For BiSbTe2Se (single layer), we look for the strain along the line at right angles to a shortest lattice vector under uniaxial stress at which the film height equals 7.087 Å to within 0.007 Å. Each run uses r2SCAN in VASP. Runs are possible only at 0, +1.5, +3 and +4.5 %, so the answer is limited to these settings.

A first run at +4.5 % yields 7.042 Å. Run one was made at the edge of the available settings. Its value was too low, which leaves settings on one side only. Setting +3 % comes next and gives 7.090 Å.

That meets the target of 7.087 Å within the tolerance. The search ends after two runs. An interpolation between the runs puts the exact value of 7.087 Å at about +3.09 %.